The biaxial strain in its plane at which TiSnS4 (single layer) reaches a target film height

The question here is which biaxial strain in its plane sets the film height of TiSnS4 (single layer) to 2.977 Å, within 0.008 Å, and we answer it with WC calculations in GPAW 26.7.0. Only the settings -2.4, -1.2, 0, +1.2 and +2.4 % are open to calculation.

We start at 0 % and obtain 2.905 Å.

The result falls short of the target, but one run alone does not indicate the direction. A second run at -2.4 % gives 2.981 Å. The result meets the target within the tolerance, and the search stops after two runs.